Crystals of space group P3m1 and their volumes per atom: finding the one we needed

Here the task was to find, among 13 crystals of space group P3m1, a crystal with a volume per atom of 12.315 Å³ (tolerance 0.500 Å³). We worked through them one by one with r2SCAN+rVV10 calculations in the unnamed code.

The mean atomic mass of every candidate was already known and was listed as follows.

```json
[
  {"candidate": "MgZnO2", "mean atomic mass (u)": 30.42},
  {"candidate": "AlAgS2", "mean atomic mass (u)": 49.74},
  {"candidate": "ZrWSe4", "mean atomic mass (u)": 98.49},
  {"candidate": "PtSO", "mean atomic mass (u)": 81.05},
  {"candidate": "Ti2MnSe2S4", "mean atomic mass (u)": 48.54},
  {"candidate": "Lu2Bi2AsCl", "mean atomic mass (u)": 146.38},
  {"candidate": "AlB5PN5", "mean atomic mass (u)": 15.17},
  {"candidate": "Al3B5P2N6", "mean atomic mass (u)": 17.56},
  {"candidate": "HfNbV2N4", "mean atomic mass (u)": 53.66},
  {"candidate": "Si6GeC5", "mean atomic mass (u)": 25.10},
  {"candidate": "HfNbRu2N4", "mean atomic mass (u)": 66.20},
  {"candidate": "GaInN2", "mean atomic mass (u)": 53.14},
  {"candidate": "Zr2SeS3", "mean atomic mass (u)": 59.60}
]
```

We relied on a trend from earlier results for crystals of space group P3m1: a higher mean atomic mass mostly came with a larger volume per atom.

The first candidate was AlB5PN5, and its volume per atom came out as 9.974 Å³.

It was too low, so we went for a crystal with a higher mean atomic mass. That was Si6GeC5, at 25.10 u, and it came out at 12.255 Å³.

So this was the crystal we had been looking for.